Problem: which of 17 crystals of space group Fm-3m has a formation energy of -1.3249 eV/atom, within 0.1000 eV/atom? The formation energy is calculated for one candidate at a time with PBE in CP2K.

For each candidate, the mean nearest-neighbour distance from earlier calculations is listed here.

| candidate | mean nearest-neighbour distance (Å) |
|---|---|
| K2LuAgCl6 | 2.83 |
| Li2GaInI6 | 3.23 |
| BaBiO3 | 2.38 |
| Ba6SnPbO2 | 3.02 |
| BaCaSn2O6 | 2.25 |
| Rb2PtI6 | 3.03 |
| TaW3 | 2.77 |
| Ba2ZnOsO6 | 2.16 |
| K2TaNbO6 | 2.17 |
| TiSnPb2O6 | 2.17 |
| Ca2HfSnO6 | 2.21 |
| Ba2ZrHfO6 | 2.28 |
| Li3Ga | 2.77 |
| Ca2LiReO6 | 2.06 |
| BaCaHf2O6 | 2.24 |
| ZrHfPb2O6 | 2.25 |
| NaLaHf2O6 | 2.21 |

To guide the choice, we use a trend from earlier results for crystals of space group Fm-3m: those with a larger mean nearest-neighbour distance mostly have a higher formation energy. We begin with NaLaHf2O6 and obtain -3.2234 eV/atom. As the value falls short of the target, the next candidate should have a larger mean nearest-neighbour distance. This is K2LuAgCl6, at 2.83 Å, which gives -1.8667 eV/atom. The last two results, joined by a straight line, point to a mean nearest-neighbour distance of about 3.08 Å. Nearest among those left is Rb2PtI6 (3.03 Å), which yields -0.9652 eV/atom. Next, a linear estimate gives a mean nearest-neighbour distance of about 2.95 Å, and Ba6SnPbO2, with 3.02 Å, is the closest candidate left. It gives -1.3922 eV/atom. This is the crystal we were looking for, so the search ends.